Calculations with r2SCAN, performed in VASP, are used to determine the strain along [001] under uniaxial stress at which the minimum direct gap of BaSrZr2O6 (Imm2) equals 3.991 eV to within 0.010 eV. Calculations are available only at the following settings: -1.2, 0, +1.2 and +2.4 %.

At 0 %, the initial calculation yields 4.088 eV. As the result exceeds the target and its dependence on the setting is not yet known, a second point is taken at -1.2 %, which gives 4.120 eV. As the value moved away from the target, the setting is changed in the opposite direction, to +1.2 %. This yields 4.032 eV. A straight line through the last two results reaches the target at about +2.3 %. The nearest available setting, +2.4 %, gives 3.958 eV. Although 3.991 eV lies between the results for +1.2 % and +2.4 %, which are adjacent among the available settings, neither result falls within the tolerance. Of the two, +2.4 % comes closest, with 3.958 eV. Interpolating linearly gives an estimate of about +1.9 %.